**Finding the pressure at which Sr2ZnMoO6 (Fm-3m) has the desired volume per atom**

Calculations with PBE, run in CP2K, are used to find the pressure that gives Sr2ZnMoO6 (Fm-3m) a volume per atom of 12.354 Å³ within 0.030 Å³. The available settings are limited to 0, 2.5, 5 and 7.5 GPa, and no runs can be made at other values.

The first run, at 0 GPa, gives 13.011 Å³. The value obtained is too high. Physically, pressure lowers the volume per atom. The search accordingly proceeds to 2.5 GPa, with a result of 12.778 Å³. The last two runs, joined by a straight line, point to about 7.0 GPa. At 7.5 GPa, the nearest setting available, the result is 12.374 Å³. The target is 12.354 Å³, and this result falls within the tolerance. The search ends after three runs.